To find which of 15 crystals that contain sulfur reaches a net spin moment per atom of 3.497 μB within 0.100 μB, the candidates are calculated in turn with PBEsol in FLEUR MaX-R8.1.

Earlier calculations provide the density of states near the Fermi level for every candidate, as shown in the following table.

```
candidate         structure  DOS within 0.2 eV of the Fermi level (states/eV per atom)
GdS             zinc blende                                                        1.9
LaFeS3     cubic perovskite                                                        0.8
NbV2MoS6                 R3                                                        0.7
YFeS3      cubic perovskite                                                        0.8
MnS2                   Pnnm                                                        0.3
EuS               rock salt                                                        1.6
Sr2IrS2O2            I4/mmm                                                        0.6
Mn2TlS2              I4/mmm                                                        0.8
Sr2VReS6              Fm-3m                                                        0.5
Co3Ge2S2               R-3m                                                        0.6
Mn2ZnS3                Immm                                                        0.5
Mn4CdS5                R-3m                                                        0.5
CrS               NiAs type                                                        0.8
InCo3BiS2              R-3m                                                        0.5
Co3Sn2S2               R-3m                                                        0.5
```

Previous results for crystals that contain sulfur point to a common trend, in which candidates with a higher density of states near the Fermi level mostly have a larger net spin moment per atom. This trend is used to pick the next candidate.

Starting with InCo3BiS2, the calculated net spin moment per atom is 0.105 μB. The result is below the target. The search therefore moves to a crystal with a higher density of states near the Fermi level, EuS (1.6 states/eV per atom), which gives 3.453 μB. That meets the target of 3.497 μB within the tolerance, and the search stops after two runs.